The question is at which share of Sb replaced by As the volume per atom of Al2Ga2InSb5 (Cm) reaches 31.11 Å³, within 0.30 Å³. Calculations with PBE in VASP answer it. Calculations can be performed at 0, 20, 60, 80 and 100 % and at no other setting.

Run 1: 20 %. Result: 29.93 Å³.

This is below the target. A second point is needed to see the trend. It is taken at 0 % and gives 31.29 Å³. This value is within the tolerance around the target of 31.11 Å³. The search is complete after two runs.